Searching crystals that contain aluminium for a chosen electron mean free path at 300 K

In this example, the question is which of 13 crystals that contain aluminium has an electron mean free path at 300 K of 4.25 nm, within 0.80 nm. We calculate the electron mean free path at 300 K for one candidate at a time, using r2SCAN in the unnamed code. Here is the Drude plasma energy of every candidate, taken from earlier calculations:

| candidate | structure | Drude plasma energy (eV) |
|---|---|---|
| TiTaAl2 | P4/mmm | 5.252 |
| V5Al | Cmmm | 3.815 |
| TiTaAl2 | I4/mmm | 4.985 |
| Al3NiRh2 | P4/mmm | 4.957 |
| TiAlCuW | F-43m | 2.223 |
| AlRu5 | P-6m2 | 5.947 |
| TiNbAlW | P4mm | 2.706 |
| Ti2AlC | R-3m | 3.751 |
| Al2NiCu | Heusler | 7.261 |
| Al3NiCuRu | P3m1 | 5.423 |
| Ti2AlMo | Heusler | 3.553 |
| Al3Cu2Ru | P4/mmm | 5.593 |
| Al3NiCu2 | P-3m1 | 6.660 |

Here a trend helps: among crystals that contain aluminium, a higher Drude plasma energy mostly goes with a longer electron mean free path at 300 K, according to earlier results. This guides which candidate to try next.

The first candidate is TiTaAl2 (I4/mmm), and its electron mean free path at 300 K comes out as 7.93 nm.

Because the result is too high, we choose Al3NiRh2, whose Drude plasma energy of 4.957 eV is lower. Its result is 24.20 nm.

This time the rule of thumb did not hold: Al3NiRh2 took us further from the target. Clearly the Drude plasma energy is not the only factor, so we go on. Because the result is too high, we choose TiAlCuW, whose Drude plasma energy of 2.223 eV is lower. Its result is 3.69 nm.

This crystal matches the target, which ends the search after three runs.